The aim was an in-plane stress of −5.17 GPa for ReMo3S8 (Imm2), with a tolerance of 0.40 GPa, reached by varying the biaxial strain in the (010) plane. All runs were done in VASP at the r2SCAN+D3(BJ) level. Runs were available for -2, -1, +1 and +2 %, and only for these.

Starting at −1 %, the calculation returned −2.33 GPa.

The result up to this point was too high, and more stretching needs more tensile stress. The search accordingly moved to −2 %, where the value was −4.93 GPa. This was within the tolerance, and the search ended after two runs.